Question: at which pressure does the lattice parameter a of HfSnO4 (R-3m) reach 3.499 Å, within 0.004 Å? Calculations with PBEsol in VASP answer it. Runs can be made only at 0, 5, 10, 15 and 20 GPa. Settings in between cannot be run.

At 0 GPa, the first run gives 3.518 Å. Because pressure usually shortens the lattice parameters and the current value is too high, the next setting to try is 10 GPa. This yields 3.479 Å. Draw a straight line through the last two results. It meets the target at roughly 4.9 GPa. Next run: 5 GPa, giving 3.498 Å. The result is close enough to the target 3.499 Å. No further run is needed.

The following table gives each run in the order it was made.

```
pressure (GPa)  a (Å)
0               3.518
10              3.479
5               3.498
```